## Screening crystals that contain cadmium by minimum direct gap

Using PBEsol+D3(BJ) in Quantum ESPRESSO 7.5, we calculate the minimum direct gap of 9 crystals that contain cadmium one at a time until one lies within 0.06 eV of 1.15 eV. The crystal structures were relaxed with PBEsol before these calculations. The following table gives the known mean atomic mass for each candidate.

| candidate | structure | mean atomic mass (u) |
|---|---|---|
| MgCdSn2O6 | R3 | 47 |
| Cd2TeSe | Cm | 108 |
| ZnCdTeSe | P3m1 | 96 |
| MgCdTe2 | P3m1 | 98 |
| Cd4TeSe3 | Pmm2 | 102 |
| Cd3PbS4 | Amm2 | 84 |
| MgCd3Se2S2 | Cmm2 | 73 |
| CaCdC2O6 | R-3 | 27 |
| ZnCdSn2O6 | R3 | 51 |

Earlier results for crystals that contain cadmium suggest a rule. Those with a higher mean atomic mass mostly show a smaller minimum direct gap, and this steers the choice.

We start with ZnCdSn2O6 and obtain a minimum direct gap of 1.29 eV.

Since the value is above the target, the next choice is MgCd3Se2S2, whose mean atomic mass is higher at 73 u. The result is 1.15 eV.

The result matches the target of 1.15 eV, so this is the crystal sought. The search ends after two runs.